# Ga4In4Se5S3 (Pm): lattice parameter b against share of Ga replaced by Al

Exercise: at which share of Ga replaced by Al does the lattice parameter b of Ga4In4Se5S3 (Pm) reach 3.8292 Å, within 0.0010 Å? We answer this with PBE+D3(BJ) calculations in VASP 6.6.1. Consider only 0, 25, 50, 75 and 100 %, since runs at any other setting are not possible here.

We begin at 25 % and obtain 3.8262 Å. The value is below the target, and a single point gives no direction. We therefore try 50 %, which gives 3.8186 Å. The previous change went the wrong way. Going to the other side, at 0 %, gives 3.8331 Å. The search ends without a setting that meets the target 3.8292 Å. The results for the neighbouring settings 0 % and 25 % bracket it, yet both lie outside the tolerance. Setting 25 % comes closest, with 3.8262 Å. By linear interpolation, the target would be reached at about 14 %.

The complete sequence of runs is summarized below.

```
share replaced (%)   b (Å)
25                  3.8262
50                  3.8186
0                   3.8331
```